Finding the strain along [010] under uniaxial stress that gives ReMoS4 (Cm) a chosen density

The task: find the strain along [010] under uniaxial stress at which ReMoS4 (Cm) has a density of 6.628 g/cm³, to within 0.007 g/cm³. We compute with PBE+D3(BJ) in VASP. The set of possible settings consists of -2.4, -1.2, 0, +1.2 and +2.4 % and nothing in between.

We begin with -2.4 %. The result is 6.737 g/cm³. We know that stretching a crystal usually lowers its density. With the current value too high, this points to 0 %, which yields 6.662 g/cm³. The linear estimate from the last two runs points to about +1.1 %. We run at +1.2 %, the closest available setting, and obtain 6.630 g/cm³. That is close enough to the target 6.628 g/cm³, and the search ends. It takes three runs in total.